Using r2SCAN in the unnamed plane-wave code, we look for the pressure at which the volume per atom of Sr3BiAs (Pm-3m) equals 38.4 Å³ to within 0.2 Å³. Keep in mind that calculations are available only at 0, 1.5, 3 and 4.5 GPa, so the answer has to be one of these settings.

The first run, at 0 GPa, gives 40.1 Å³.

So far the result is too high. Recall that pressure lowers the volume per atom. Following that, we try 3 GPa next and obtain 36.9 Å³.

A linear estimate from the last two points puts the target near 1.6 GPa. We take the closest setting, 1.5 GPa, and obtain 38.3 Å³.

That is within the tolerance, which ends the search after three runs.

To close, the table shows all runs in the order in which they were made.

| pressure (GPa) | volume per atom (Å³) |
|---|---|
| 0 | 40.1 |
| 3 | 36.9 |
| 1.5 | 38.3 |